The aim is to find, among 10 crystals of space group Pmm2 that contain oxygen, one with a formation energy of -2.4395 eV/atom, within 0.0600 eV/atom. We calculate the formation energy for one candidate at a time with PBEsol in the unnamed code.

Here is the volume per atom for each candidate, taken from earlier calculations.

| candidate | volume per atom (Å³) |
|---|---|
| NbSn2SbO6 | 14.864 |
| Zr4TeO7 | 14.061 |
| Zr4SeO7 | 13.471 |
| ZrHf3O8 | 10.988 |
| ZrNbGe2O6 | 13.433 |
| RbCeSeO | 30.477 |
| TaSn2SbO6 | 14.974 |
| W3MoO12 | 13.901 |
| Sr2TaBiO6 | 16.642 |
| VSn2SbO6 | 14.133 |

In earlier results for crystals of space group Pmm2 that contain oxygen, the ones with a larger volume per atom have mostly had a higher formation energy too. We use this to pick the next candidate.

The first candidate is RbCeSeO, with a formation energy of -1.8211 eV/atom. Too high. We move to a smaller volume per atom and try Sr2TaBiO6 (16.642 Å³), which gives -2.4686 eV/atom. So this is the crystal we were looking for.